# Adjustment of share of Na replaced by K to set the mean nearest-neighbour distance of Na3Sb (P6_3/mmc)

Target: mean nearest-neighbour distance of Na3Sb (P6_3/mmc) equal to 3.4871 Å ± 0.0200 Å, varying the share of Na replaced by K. Method: PET-OMAD-S, run in UPET. Calculations are available only at the following settings: 0, 16.7, 66.7, 83.3 and 100 %.

The search begins at 66.7 %, where the value obtained is 3.2727 Å. Result below target, direction unknown. Second run at 83.3 %: 3.3807 Å. Assuming a straight line through the last two results, the target lies near 100 %. The run is made at the closest available setting, 100 %, and gives 3.5004 Å. With this result the target of 3.4871 Å is reached within the tolerance, and the search stops.